For a set of 11 crystals of three elements, the task is to find one with a band gap of 2.3 eV, within 0.1 eV. Candidates are calculated one by one with SCAN in VASP. The crystal structures had been relaxed with PBEsol before these calculations. The mean atomic mass is already known for each candidate and is listed in the table below.

```
candidate  structure  mean atomic mass (u)
NaRhO2          R-3m                    39
CaInSb           R3m                    92
HfTiO4          P2/c                    48
Na2Zn2S3      P2_1/c                    39
ScAlN2          R-3m                    25
LaNbO4         P-4m2                    49
Rb2PdCl6       Fm-3m                    54
CoPtB2        P2_1/m                    69
Sn2CO6          C222                    38
AlAu2Sn        P-6m2                   135
ZrSi2O6         C222                    27
```

The next candidate was chosen using a trend from earlier results for crystals of three elements: a higher mean atomic mass mostly goes with a smaller band gap.

The first calculation, for ZrSi2O6, gives 5.5 eV. Because this is too high, we move to a higher mean atomic mass and calculate CaInSb, whose mean atomic mass is 92 u. This gives 0.0 eV. A straight line through the last two results suggests a mean atomic mass near 65 u. Of those remaining, CoPtB2 (69 u) is closest, and it gives 0.0 eV. Too low, so a crystal with a lower mean atomic mass is tried: Sn2CO6, at 38 u, which gives 2.2 eV. This crystal meets the target within the tolerance, which ended the search after four runs.